## Finding the strain along [0001] under uniaxial stress that gives CaZn2P2 (P-3m1) a wanted band gap

At which strain along [0001] under uniaxial stress does the band gap of CaZn2P2 (P-3m1) reach 0.66 eV, within 0.01 eV? To answer this, calculations with LDA (VWN) in FLEUR are run at several settings. It should be kept in mind that the geometries come from a prior relaxation with PBEsol. A run is possible at each of -3, -2, -1 and 0 %, and these are the only settings we can use.

Starting at -3 %, we obtain 0.49 eV.

An extreme setting was used for the first run, and the value it produced is too low. This leaves settings on one side only, and the natural next step is -1 %. That run gives 0.66 eV. With this result inside the tolerance, the search stops, having taken two runs in total.